A volume per atom of 21.374 Å³, within 0.050 Å³, was sought for Li2AgSb (Cmcm) by varying the biaxial strain in the (001) plane. All runs were performed with PBE in VASP. Runs are restricted to the settings 0, +0.8, +1.6 and +2.4 %.

At 0 %, the first calculation yielded 20.710 Å³. Because stretching a crystal usually gives it more volume, a value that is too low indicates on which side the next setting should lie. Accordingly, +1.6 % was tried, with a result of 21.219 Å³. A linear estimate from the last two runs places the target near +2.09 %. The run was made at +2.4 %, the closest setting available, and gave 21.477 Å³. The search was concluded without success. Neighbouring settings +1.6 % and +2.4 % give results on either side of 21.374 Å³, but outside the tolerance. A linear estimate puts the target at roughly +2.08 %, while the best available result is 21.477 Å³, for +2.4 %.